At what biaxial strain in the (0001) plane does the in-plane stress of ZnGaAsS (R3m) come to 1.083 GPa, within 0.300 GPa? This is settled by calculations with HSE06 in the unnamed plane-wave code. Calculations are available only at -1.6, -0.8, +0.8 and +1.6 %.

A first calculation at -1.6 % gives -2.740 GPa. Since more stretching needs more tensile stress and the present value is too low, +0.8 % is the natural next setting. It yields 1.259 GPa.

The search thus ends after two runs, the target of 1.083 GPa being met within the tolerance. An interpolation between the runs places exactly 1.083 GPa at about +0.694 %.